Tuning the uniaxial stress of Sc3AlO6 (Cm) by strain along [010] under uniaxial stress

Target: uniaxial stress of Sc3AlO6 (Cm) equal to 4.4 GPa ± 0.4 GPa, varying the strain along [010] under uniaxial stress. Method: PET-OMAD-S, run in UPET 0.3.1. Runs can be performed at -1.6, -0.8, +0.8 and +1.6 %, and at no other setting.

At −0.8 % the calculation yields −2.3 GPa.

It is known that more stretching needs more tensile stress. With the present value too low, the next run uses +1.6 % and gives 4.3 GPa. The result lies within the tolerance, so the search ends here.